# Looking through crystals of space group P3m1 for the right mean nearest-neighbour distance

Among 11 crystals of space group P3m1, we are looking for a mean nearest-neighbour distance of 2.3828 Å, within 0.0300 Å, calculating one candidate after another with MACE-MPA-0 in MACE 0.3.16.

The table gives the known mean atomic mass of each candidate.

```
candidate    mean atomic mass (u)
MgCdSn8Se10                 93.81
Ga2InAs3                    79.84
NbSiN2                      37.25
Al3In3As2N4                 52.61
AlGaSbP                     62.36
HfSi2GeS8                   46.98
InCu3Au3Sn5                124.16
Ga2InBAs4                   70.60
GaBP2                       35.62
ZrSn3O8                     47.95
MgCdHg8Se10                126.56
```

For crystals of space group P3m1, past results suggest that a larger mean nearest-neighbour distance usually comes with a higher mean atomic mass. We pick candidates with that in mind. The search opens with NbSiN2. Its mean nearest-neighbour distance is 1.8516 Å. To bring the value up to the target, we chose a crystal with a higher mean atomic mass, namely MgCdSn8Se10 at 93.81 u. The result is 2.8634 Å. Going by a linear estimate from the last two results, the target lies at a mean atomic mass of about 66.94 u. The best match left is Ga2InBAs4 at 70.60 u, giving 2.3785 Å. This crystal meets the target of 2.3828 Å, which completes the search.